The aim was to identify, among 16 crystals of space group I4/mmm, a crystal whose minimum direct gap is 2.29 eV to within 0.30 eV, with each candidate calculated in turn by HSE06@PBE in GPAW. All calculations were carried out on structures that had been relaxed beforehand using PBEsol.

For every candidate, the mean atomic mass was available beforehand and is given below.

```
candidate,mean atomic mass (u)
Ba4Sb2O,115.55
K2ZnF4,31.37
RbAgO,69.78
Ba3TeO2,95.26
CaC2,21.37
La2TeS2,93.91
Na2MgF4,20.90
Na2PdH4,22.35
Rb2HgO2,80.70
K2Na2I2O,56.28
Mg3H2Cl4,24.08
Li2As2C,35.15
Sr2HgN2,80.77
Li4I2O,42.51
K2Na2Br2O,42.85
Pb3Te2S,151.48
```

The choice among the candidates is guided by earlier results for crystals of space group I4/mmm, in which a higher mean atomic mass mostly came with a smaller minimum direct gap.

A first calculation for K2ZnF4 gives 8.04 eV. With the result above the target, we turned to Ba4Sb2O, whose mean atomic mass of 115.55 u is higher, and found 1.16 eV. On a linear estimate from the two most recent results, the target corresponds to a mean atomic mass near 101.72 u. The closest remaining candidate is Ba3TeO2, at 95.26 u. Its result is 2.11 eV. This matches the target of 2.29 eV within the tolerance, so this crystal is the one in question.